We look for the share of Al replaced by Ga that gives Al2O3 (C2/m) a lattice parameter a of 12.1537 Å, within 0.0200 Å. Each run is a PBEsol calculation in VASP 6.6.1. Only the settings 0, 25, 50, 75 and 100 % can be used for the runs.

The search starts at 0 %, with a result of 11.8086 Å. The first run used the setting at one end of the range, and its value is too low. Only settings on one side are left. The next run uses 50 %. It gives 12.0228 Å. A straight line through the last two runs reaches the target at about 81 %. The nearest available setting is 75 %. It gives 12.1492 Å. We are close enough to 12.1537 Å now, so we stop. In total we made three runs.